The task in this entry is to find the biaxial strain in the (0001) plane at which the mean nearest-neighbour distance of Sc2Zn2P2C (P-6m2) comes to 2.2442 Å, with a tolerance of 0.0010 Å. I use PBE in VASP. For this question I am restricted to runs at -3.6, -2.4, -1.2 and 0 %.

At 0 % the result is 2.2624 Å.

Because stretching a crystal usually moves its atoms apart, a value that is too high tells me which side to search. I choose −2.4 % and obtain 2.2440 Å.

This result lies close enough to 2.2442 Å, and the search ends after two runs.